**Computational search for a given surface energy in films with (111) faces**

The surface energy of 10 films with (111) faces is computed candidate by candidate at the r2SCAN level in VASP until a value of 0.256 J/m² within 0.050 J/m² is obtained. For each candidate, the mean nearest-neighbour distance obtained in earlier calculations is summarised in the table below.

```
candidate,crystal structure,film,mean nearest-neighbour distance (Å)
SrCa3(111),Cu3Au type,12.9 Å,3.9507
Ni2Si(111),antifluorite,6.1 Å,2.2370
TiNi3(111),Cu3Au type,6.2 Å,2.4866
Al(111),fcc,11.7 Å,2.8210
Mg2Sn(111),antifluorite,11.7 Å,2.8782
Pd3Sn(111),Cu3Au type,6.9 Å,2.7947
CaCl2(111),fluorite,3.8 Å,2.9431
Li2O(111),antifluorite,13.2 Å,1.9637
Li2Se(111),antifluorite,13.7 Å,2.5685
Al2Cu(111),antifluorite,6.6 Å,2.4412
```

Among films with (111) faces, a lower surface energy has mostly been found together with a larger mean nearest-neighbour distance in earlier work. The selection is guided accordingly.

1. Li2O(111) is calculated first and gives 0.663 J/m².
2. Since this result is too high, a crystal with a larger mean nearest-neighbour distance is selected next: Al2Cu(111), with 2.4412 Å, which gives 1.390 J/m².
3. The value obtained for Al2Cu(111) does not follow the expected trend, suggesting that factors other than mean nearest-neighbour distance play a role. Further candidates are calculated. A larger mean nearest-neighbour distance is sought next because the value is too high, and Mg2Sn(111), with a mean nearest-neighbour distance of 2.8782 Å, gives 0.508 J/m².
4. A linear estimate from the last two results puts the target near a mean nearest-neighbour distance of 3.0031 Å. The nearest remaining candidate, CaCl2(111), with 2.9431 Å, yields 0.221 J/m².

With this value, the target of 0.256 J/m² is reached, and this crystal was taken as the answer after four runs.